We searched among 10 crystals of space group I4mm for one with a basal-plane phonon-limited resistivity at 300 K of 27.6 μΩ cm, within 0.6 μΩ cm, calculating the basal-plane phonon-limited resistivity at 300 K of one candidate at a time with PBEsol in the unnamed code.

The table below lists the Drude plasma energy of each candidate, taken from earlier calculations.

```
candidate,Drude plasma energy (eV)
BaGa3Cu,5.383
SrRhGe3,4.179
TiAlIr,3.291
Ti2NbC2N,6.029
MoSiGe,2.280
TaWMo,7.006
BaCuSn3,4.611
LaRuSi3,4.212
BaGa3Pt,5.029
CaZn3Ga,6.739
```

The choice was guided by earlier results for crystals of space group I4mm: among them, a higher Drude plasma energy mostly came with a lower basal-plane phonon-limited resistivity at 300 K. A first run was made for SrRhGe3, giving 28.4 μΩ cm. The last value exceeded the target, so LaRuSi3, with its higher Drude plasma energy of 4.212 eV, was calculated next, giving 27.3 μΩ cm. The search was finished after two runs: the value for LaRuSi3 came to 27.3 μΩ cm.